# Locating the biaxial strain in the (010) plane that yields a desired volume per atom for BaSnS2 (P2_1/c)

The aim is a volume per atom of 27.096 Å³ (tolerance 0.060 Å³) for BaSnS2 (P2_1/c), to be reached by varying the biaxial strain in the (010) plane. Calculations use LDA in GPAW 26.7.0. Runs can be carried out only at 0, +1, +2 and +3 %, with no intermediate settings.

The search begins at +2 %, with a result of 27.838 Å³.

The value obtained so far is too high. It is known that stretching a crystal usually gives it more volume, so the search moves to 0 % and obtains 27.086 Å³.

This lies within the tolerance, and the search ends after two runs.